The biaxial strain in the (0001) plane that gives Zr2GaNi8Ag (R3m) a chosen mean nearest-neighbour distance

This entry records a search for the biaxial strain in the (0001) plane at which Zr2GaNi8Ag (R3m) attains a mean nearest-neighbour distance of 2.5209 Å to within 0.0020 Å, using PBE in VASP 6.6.1. Calculations for this entry are available only at -3, -2, -1 and 0 %.

A first calculation at 0 % returns 2.5311 Å. So far the result is too high. It is known that stretching a crystal usually moves its atoms apart, so −1 % is the natural next step, and it gives 2.5207 Å.

This meets the target of 2.5209 Å within the tolerance, and the search is complete. Between the runs, the value should pass through exactly 2.5209 Å at about −0.98 %.